**Screening crystals of space group Cm by minimum optical phonon frequency**

Goal: a minimum optical phonon frequency of 121.32 cm⁻¹, within 3.00 cm⁻¹, among 8 crystals of space group Cm. The minimum optical phonon frequency comes from PET-OMAD-S calculations in UPET 0.3.1, one candidate at a time.

For each candidate, the table below lists the volume per atom from earlier calculations.

```
candidate,volume per atom (Å³)
Ta2NbMoC4,10.796
Zr2Hf3C2N3,11.897
ZnCd6Te6Se,32.385
Al3Ga3InN7,11.504
CaMgMo2N6,13.829
Ta3WC2N2,10.718
InB2N3,10.648
ZrHfV4,15.792
```

Earlier results for crystals of space group Cm show that those with a larger volume per atom mostly have a lower minimum optical phonon frequency. This guides the choice of the next candidate.

InB2N3 is calculated first and gives 154.95 cm⁻¹. Above target. The next choice is CaMgMo2N6, with a larger volume per atom of 13.829 Å³, giving 111.01 cm⁻¹. A linear estimate from the last two results gives a volume per atom of about 13.083 Å³. The closest remaining candidate is Zr2Hf3C2N3 (11.897 Å³). Its result is 121.26 cm⁻¹. That matches the target of 121.32 cm⁻¹, and the search stops after three runs.